**Looking through crystals of two elements for a set value of effective hole mass**

Our target is an effective hole mass of 0.54 mₑ, within 0.07 mₑ, among 11 crystals of two elements. The effective hole mass is calculated one crystal at a time with WC in SIESTA. The table lists the band gap of each candidate, as known from earlier calculations.

| candidate | structure | band gap (eV) |
|---|---|---|
| Si9Ge | R3m | 0.44 |
| SrSe | rock salt | 2.35 |
| Nb2O5 | Cm | 2.44 |
| SrO | rock salt | 3.17 |
| SiC | zinc blende | 1.28 |
| SnC | zinc blende | 0.85 |
| SrS2 | I4/mmm | 1.33 |
| TiO2 | rutile | 1.80 |
| ZnO | wurtzite | 0.90 |
| ZnSe | zinc blende | 1.33 |
| MgS3 | P-42_1m | 1.36 |

We can use a trend from earlier results. For crystals of two elements, the effective hole mass is mostly larger where the band gap is larger.

Our first calculation, for SnC, gives 0.17 mₑ. Since the result is below the target, we pick SiC, with a larger band gap of 1.28 eV. Result: 0.50 mₑ. That matches 0.54 mₑ within the tolerance, so this crystal is our answer.